Using PET-OMat-S in UPET 0.3.1, I calculated the longitudinal speed of sound for one candidate at a time, to find which of 11 crystals of three elements reaches 5.51 km/s within 0.20 km/s. The table below lists the mean atomic mass of each candidate, which was known beforehand:

```
candidate  structure  mean atomic mass (u)
VMo3N4         P-3m1                  49.4
TiAl5Rh       P4/mmm                  40.8
Zn4CdS5          R3m                  53.4
YCdPt           I4mm                 132.1
NaMgSb        P4/nmm                  56.4
HfCrN2         P-3m1                  64.6
In4NiPd       P4/mmm                 104.1
TaNb5C6         Amm2                  59.8
Ti3CN2          Cmcm                  30.6
Cu3SbTe4        Pmm2                 102.8
Ti2Ni3S2        R-3m                  48.0
```

For crystals of three elements, earlier results indicate that the longitudinal speed of sound is mostly lower where the mean atomic mass is higher. The choice of candidates followed this.

1. For Ti3CN2, the first candidate, the result was 9.75 km/s.
2. This value is too high. A higher mean atomic mass was called for, so I chose Cu3SbTe4, at 102.8 u, which gave 3.17 km/s.
3. This value is too low. A lower mean atomic mass was called for, so I chose HfCrN2, at 64.6 u, which gave 6.21 km/s.

I regret that the search ended without finding a crystal that meets the requirement. By the rule that guided it and by the results obtained, the mean atomic mass of the wanted crystal should fall between 64.6 u and 102.8 u. No untried candidate lies in that interval. Of all the crystals computed, HfCrN2 came closest, with 6.21 km/s.